This memo describes a search among 11 crystals that contain germanium for a crystal whose band gap is 4.99 eV, within 0.20 eV. Each candidate is calculated in turn with rSCAN in VASP 6.6.1. All calculations used structures that had been relaxed beforehand with r2SCAN. Below is a table of the candidates and their known mean atomic mass.

```
candidate         structure  mean atomic mass (u)
Ti2Si3Ge               P2/c                 42.10
Si3Ge                   R3m                 39.22
Si5GePbC5                Cm                 40.03
SiGeO4               C222_1                 27.45
Si5Ge6Pb                 Cm                 65.28
ZrSi2GeO8                Cm                 29.00
Sr2GePbO6             Fm-3m                 55.11
HfAl4Si2GeO14            Cm                 29.05
SrPtGe3                I4mm                100.12
ZnGeO2                 Cmmm                 42.50
Mg2Ge          antifluorite                 40.41
```

For crystals that contain germanium, earlier results indicate that the band gap is mostly smaller where the mean atomic mass is higher. The choice of candidates follows this trend.

First, Ti2Si3Ge is calculated, giving 0.00 eV. This is too low, so the next candidate has a lower mean atomic mass: SiGeO4, whose mean atomic mass is 27.45 u. It gives 5.08 eV. With this result, the search for a crystal near 4.99 eV is complete.